This search looks for the biaxial strain in the (0001) plane at which the strain normal to the plane of TaVN2 (P-6m2) comes to -0.626 %, within 0.080 %, using PET-OMAD-S in UPET. The available runs cover -2, -1, +1 and +2 % and no other settings.

A first run at -1 % returns 0.408 %. The value so far is too high. Since a crystal that is stretched in a plane usually gets thinner across it, the search moves to +2 %, which gives -0.760 %. The target lies between the results at -1 % and +2 %, so the next run uses +1 %, between the two. It gives -0.380 %. Between +1 % and +2 % there is no further setting, and the target of -0.626 % sits between their results. Neither is within the tolerance. The search reports +2 % as the closest, at -0.760 %, and estimates by a straight line that the target lies near +1.6 %.

The following table collects every run from this report in the order of execution.

```
strain (%)  normal strain (%)
-1                      0.408
2                      -0.760
1                      -0.380
```